Which of 12 crystals that contain barium has a formation energy of -1.1419 eV/atom within 0.0700 eV/atom? Candidates are calculated one after the other with PBE in GPAW 26.7.0. Values of mean nearest-neighbour distance for each candidate, from earlier calculations, are listed below.

<table>
<tr><th>candidate</th><th>structure</th><th>mean nearest-neighbour distance (Å)</th></tr>
<tr><td>Ba2ZrSnO6</td><td>P4/mmm</td><td>2.263</td></tr>
<tr><td>Ba2TaAlSe6</td><td>P4/mmm</td><td>2.735</td></tr>
<tr><td>BaSrMgWO6</td><td>F-43m</td><td>2.141</td></tr>
<tr><td>Ba2ZnReO6</td><td>Fm-3m</td><td>2.152</td></tr>
<tr><td>BaAl2SnO6</td><td>R3</td><td>2.002</td></tr>
<tr><td>BaCaZr2O6</td><td>Pmm2</td><td>2.171</td></tr>
<tr><td>Ba3CaNb2O9</td><td>P-3m1</td><td>2.186</td></tr>
<tr><td>Ba2Ta2O7</td><td>Fd-3m</td><td>2.134</td></tr>
<tr><td>BaO</td><td>P6_3/mmc</td><td>2.643</td></tr>
<tr><td>BaZrTe3</td><td>P6_3/mmc</td><td>3.102</td></tr>
<tr><td>BaSn2PbO6</td><td>Pmm2</td><td>2.200</td></tr>
<tr><td>BaCaAl8</td><td>Cmmm</td><td>2.810</td></tr>
</table>

Earlier results for crystals that contain barium show that those with a larger mean nearest-neighbour distance mostly have a higher formation energy. This guides the choice of candidates.

1. The first candidate is BaSrMgWO6. Its formation energy comes out as -2.7202 eV/atom.
2. Since the value is below the target, Ba2TaAlSe6 is chosen next for its larger mean nearest-neighbour distance of 2.735 Å. It yields -1.1562 eV/atom.

The crystal therefore matches the target, and no further candidates are needed.